### Picking a crystal by its density from crystals of space group R-3m

The question is which of 17 crystals of space group R-3m has a density of 5.646 g/cm³, to within 0.200 g/cm³. To answer it, we calculate the density candidate by candidate, using SevenNet-l3i5 in SevenNet.

Here is the mean atomic mass of each candidate, which is already known:

| candidate | mean atomic mass (u) |
|---|---|
| TiMoN2 | 43.0 |
| LuOF | 70.0 |
| ZrNbC2 | 52.0 |
| Fe6SiSn | 60.2 |
| Ge2SeS | 64.1 |
| CoRu | 80.0 |
| Mg8ZnCdO10 | 26.6 |
| TaMoC2 | 75.2 |
| TiNbC2 | 41.2 |
| Mn2CdNi4Si | 60.6 |
| SrHgO2 | 80.1 |
| In3Cu | 102.0 |
| Zr2V2C3N | 41.8 |
| Hg6Sb3As | 164.4 |
| FeMo | 75.9 |
| TiCrC2 | 31.0 |
| MgZn3Se4 | 67.0 |

Earlier results for crystals of space group R-3m show that those with a higher mean atomic mass mostly have a higher density. We use this to guide our choice.

We start with Fe6SiSn. Its density comes out as 8.031 g/cm³. To bring the value down, we go to a crystal with a lower mean atomic mass: Mg8ZnCdO10, at 26.6 u. This gives 4.386 g/cm³. A straight line through the last two results puts the target at a mean atomic mass of about 38.2 u. Of the crystals left, TiNbC2 comes nearest, with 41.2 u, and it gives 6.323 g/cm³. With a straight line through the last two results, the target should be at a mean atomic mass of about 36.1 u. Nearest to that among the rest is TiCrC2, at 31.0 u, which gives 5.564 g/cm³. This crystal matches the target of 5.646 g/cm³, so we are done after four runs.